Pressure required for a target density in Mn2SeO (R-3m)

At which pressure does Mn2SeO (R-3m) have a density of 7.114 g/cm³, within 0.050 g/cm³? This is determined with PBEsol calculations in Quantum ESPRESSO. Calculations can be set up at 0, 5, 10 and 15 GPa and at no other settings.

At 0 GPa, the result is 6.420 g/cm³.

The current value is too low, and pressure raises the density. The search therefore moves to 10 GPa. The result there is 6.964 g/cm³.

A straight-line estimate gives about 12.8 GPa. The nearest setting, 15 GPa, yields 7.217 g/cm³.

Look at 10 GPa and 15 GPa. No other setting lies between them. The target of 7.114 g/cm³ falls between their results. But both results miss the tolerance. So the search ends with 15 GPa as the closest, at 7.217 g/cm³. Drawing a straight line between the two results gives about 13.0 GPa.